The density of states near the Fermi level of AlMoB (Cmcm) is to reach 0.43 states/eV per atom within 0.01 states/eV per atom. The thickness of a film with (001) faces needed is found by calculations with PBEsol in Quantum ESPRESSO. Calculations can be run at 6.2, 7.7, 9.3 and 10.8 Å and at no other settings.

First run at 10.8 Å gives 0.41 states/eV per atom. With the value from the extreme setting too low, the search moves inward to 9.3 Å, which gives 0.43 states/eV per atom. The search is complete after two runs, as this result lies within tolerance.